The question is which of 9 films that contain antimony has an ionisation energy of 5.06 eV, within 0.02 eV. The ionisation energy is calculated for one candidate at a time, with HSE06 in VASP 6.6.1. Before these calculations, the structures were relaxed with another method. That method was r2SCAN. The band gap of every candidate is known from earlier calculations. It is shown below.

| candidate | crystal structure | film | band gap (eV) |
|---|---|---|---|
| CdSiSbN(11-20) | P3m1 | 9.8 Å | 1.434 |
| Al5SbAs2P2(010) | Imm2 | 4.0 Å | 2.070 |
| GaSb(110) | zinc blende | 13.0 Å | 1.083 |
| AlGa4Sb2As3(11-20) | R3m | 8.3 Å | 1.485 |
| SrCuSb(11-20) | P6_3/mmc | 6.7 Å | 0.984 |
| Ga3In2Sb5(100) | Imm2 | 4.4 Å | 1.602 |
| GaInSb2(100) | Pmn2_1 | 8.9 Å | 1.256 |
| Al2InSbAs2(100) | Imm2 | 8.4 Å | 1.529 |
| Ga3In2SbAs4(11-20) | R3m | 8.4 Å | 1.623 |

For films that contain antimony, earlier results link band gap and ionisation energy. When the band gap is larger, the ionisation energy is mostly higher as well. This guides the search.

First, GaSb(110) is calculated. Its ionisation energy is 4.86 eV. This result is too low. A crystal with a larger band gap is tried next. That is GaInSb2(100), with a band gap of 1.256 eV. It gives 4.96 eV. By a straight line through the last two results, the target lies near a band gap of 1.429 eV. We take CdSiSbN(11-20), whose band gap of 1.434 eV is closest among those left. It gives 5.14 eV. This search did not find a suitable crystal. For the target of 5.06 eV, the wanted band gap should lie between 1.256 eV and 1.434 eV. This range follows from the results so far and from the rule used in the search. No candidate still to be tried falls in it. The closest result in three runs was 5.14 eV, found for CdSiSbN(11-20).